**Finding the thickness of a film with (100) faces that gives Ni2SiGe (Pmn2_1) a chosen work function**

The task here is to find the thickness of a film with (100) faces that brings the work function of Ni2SiGe (Pmn2_1) to 4.803 eV, with a tolerance of 0.008 eV. The answer comes from calculations with PBEsol using GPAW. Calculations are available only at the following settings: 5, 6.7, 8.4 and 10.1 Å.

We start at 8.4 Å and obtain 4.777 eV.

The result is too low, but one run says nothing about the direction. A second run at 5 Å gives 4.632 eV.

That moved away from the target. We therefore turn to the other side and run at 10.1 Å, which gives 4.798 eV.

The search therefore ends after three runs, since the result is within the tolerance.